We search for the pressure that brings the mean nearest-neighbour distance of HfTiMo2O8 (P2/m) to 1.987 Å, with a tolerance of 0.001 Å. Each run uses PBEsol in the unnamed plane-wave code. The choice of settings is limited to 0, 2.5, 5 and 7.5 GPa.

We start at 0 GPa and obtain 1.995 Å.

The value so far is too high. Since pressure usually brings the atoms closer together, the next run uses 5 GPa. It gives 1.979 Å.

The last two runs define a line that meets the target near 2.5 GPa. Running at 2.5 GPa, the nearest setting, gives 1.987 Å.

The value is close enough to the target, so the search ends after three runs.